# Finding the strain along [001] under uniaxial stress that gives LaScPbO4 (I4mm) a chosen band gap

At which strain along [001] under uniaxial stress does the band gap of LaScPbO4 (I4mm) reach 2.13 eV, within 0.01 eV? Calculations with PBEsol in Quantum ESPRESSO answer the question. Calculations are available only at -1.5, 0, +1.5 and +3 %.

A first run at 0 % yields 2.05 eV. That is too low. To find out which way the value moves, a second run is made at +1.5 %, and it gives 1.98 eV. Drawing a straight line through the last two results puts the target near −1.7 %. The run is made at −1.5 %, the nearest available setting, and gives 2.13 eV. That is close enough to the target of 2.13 eV, and the search stops here.